## Search among films that contain tin by electron affinity

This section searches 10 films that contain tin for one with an electron affinity of 5.52 eV, within 0.09 eV, calculating one candidate at a time with PBE in VASP.

Listed below is the mean nearest-neighbour distance for each candidate, as found in earlier calculations.

| candidate | crystal structure | film | mean nearest-neighbour distance (Å) |
|---|---|---|---|
| GeSnO4(010) | P2_12_12 | 10.2 Å | 1.8831 |
| CdMoSnO6(11-20) | P312 | 10.7 Å | 1.9326 |
| SnPbTeS(100) | Pmmn | 4.4 Å | 2.7459 |
| Sr2TiSnO6(100) | I4/m | 8.5 Å | 2.0566 |
| MgSnN2(11-20) | P-6m2 | 3.7 Å | 2.0996 |
| BaSnS2(010) | P2_1/c | 12.5 Å | 2.7250 |
| CdSnP2(11-20) | R3m | 8.5 Å | 2.5036 |
| SnPb4S5(11-20) | R-3m | 4.2 Å | 2.7023 |
| SnPbTeSe(11-20) | R3m | 8.9 Å | 2.8713 |
| SnPb2SeS2(11-20) | P3m1 | 4.3 Å | 2.7132 |

For films that contain tin, earlier results point to a trend: a larger mean nearest-neighbour distance mostly comes with a smaller electron affinity. The choice of candidates follows it. A first calculation, for SnPbTeS(100), yields an electron affinity of 3.45 eV. With the value below the target, Sr2TiSnO6(100) is tried next for its smaller mean nearest-neighbour distance of 2.0566 Å. The result is 3.68 eV. This is too low, so a crystal with a smaller mean nearest-neighbour distance comes next: GeSnO4(010), whose mean nearest-neighbour distance is 1.8831 Å. It gives 6.11 eV. The last two results, joined by a straight line, point to a mean nearest-neighbour distance of about 1.9252 Å. Taking CdMoSnO6(11-20) (1.9326 Å), the closest remaining, gives 5.47 eV. The target of 5.52 eV is met within the tolerance by this crystal, and no further candidates are needed.